Of 9 crystals that contain palladium, which reaches a minimum direct gap of 2.13 eV, within 0.06 eV? Calculations with LAK in VASP answer this, one candidate at a time. All calculations used structures relaxed earlier with PBEsol.

Each candidate is listed with its known mean atomic mass:

| candidate | mean atomic mass (u) |
|---|---|
| SrZrPd2Bi2 (R3m) | 134.9 |
| Cs4NiPdBi4 (C2/m) | 153.3 |
| K2PdSe2 (Immm) | 68.5 |
| K2PdS2 (Immm) | 49.7 |
| K2PdO2 (Immm) | 43.3 |
| PdS (P4_2/mmc) | 69.2 |
| Y2Pd2SiTe (R3m) | 91.1 |
| Cs4NiPdAs4 (C2/m) | 99.6 |
| Cs4NiPdSb4 (C2/m) | 118.4 |

For crystals that contain palladium, earlier results link a higher mean atomic mass to a smaller minimum direct gap in most cases. The choice follows this rule.

First candidate: Cs4NiPdBi4. Its minimum direct gap comes out as 0.54 eV. The result lies below the target, so PdS is tried next, as its mean atomic mass is lower (69.2 u). It gives 0.23 eV. The result for PdS moved away from the target, against the rule of thumb, so mean atomic mass is not all that counts. To bring the value up, the next candidate is K2PdO2, whose mean atomic mass is lower at 43.3 u. The result is 2.15 eV. That is close enough to the target, and this crystal is the one looked for.